The question here is what pressure brings the minimum optical phonon frequency of HfZnP2 (R3m) to 46.4 cm⁻¹, within 0.4 cm⁻¹. Runs with PBE in GPAW 26.7.0 are used to find it. The settings covered by the runs are 0, 1, 2 and 4 GPa. No other settings can be checked with this data.

The search starts at 4 GPa, where the result is 39.8 cm⁻¹.
The first run used a setting at one end of the available range, and its value came out too low. Only settings on one side of it remain, so the next run uses 2 GPa. It gives 44.1 cm⁻¹.
From a straight line through the last two points, the target lies at about 0.9 GPa. The run at 1 GPa, which is closest to that, gives 46.2 cm⁻¹.
The result is within the tolerance, so the search stops here.